This search asks which share of As replaced by Sb gives ZnAlAsSe (R3m) a density of 4.604 g/cm³, to within 0.008 g/cm³. Each step is an r2SCAN+D3(BJ)-ATM calculation in the unnamed plane-wave code. We can compute the crystal only at 0, 33.3, 66.7 and 100 %.

The first run, at 66.7 %, gives 4.660 g/cm³.

This exceeds the target. A second setting, 0 %, tells us more: it gives 4.539 g/cm³.

Drawing a straight line through the two latest points puts the target near 36 %. At 33.3 %, the nearest setting we can use, the value is 4.609 g/cm³.

That meets the target of 4.604 g/cm³ within the tolerance, so no further runs are needed.